## Crystals that contain cadmium with a specified density

Target: density = 5.44 g/cm³ ± 0.08 g/cm³. Candidates: 11 crystals that contain cadmium. Method: Stillinger-Weber in LAMMPS 22 Jul 2025, one candidate per run. The mean atomic mass of each candidate, known beforehand, is given in the table.

| candidate | structure | mean atomic mass (u) |
|---|---|---|
| ZnCd4S5 | Cm | 68 |
| Cd2TeS | P-4m2 | 96 |
| Cd2Hg2TeSe3 | Pm | 124 |
| Zn2Cd3Se3S2 | Cm | 77 |
| ZnCd2Se2S | I-4m2 | 80 |
| ZnCdSeS | I2_12_12_1 | 72 |
| Cd3HgTe4 | Pm | 131 |
| Zn2CdTe2Se | Cm | 96 |
| HgCdTe2 | R3m | 142 |
| Zn2CdHg3Te6 | Cm | 134 |
| Cd2Hg2TeSe2S | Pm | 118 |

Earlier results for crystals that contain cadmium show that those with a higher mean atomic mass mostly have a higher density. This guides the choice of the next candidate.

Zn2CdHg3Te6 is calculated first. Its density is 6.99 g/cm³. Since the value lies above the target, Zn2Cd3Se3S2 is chosen for its lower mean atomic mass of 77 u. It yields 5.22 g/cm³. A linear estimate gives about 84 u for the mean atomic mass required. Among the candidates not yet calculated, ZnCd2Se2S is closest at 80 u. Its result is 5.31 g/cm³. Too low. Next: Cd2TeS, with a higher mean atomic mass (96 u). Result: 5.48 g/cm³. This is the crystal sought. The search is complete after four runs.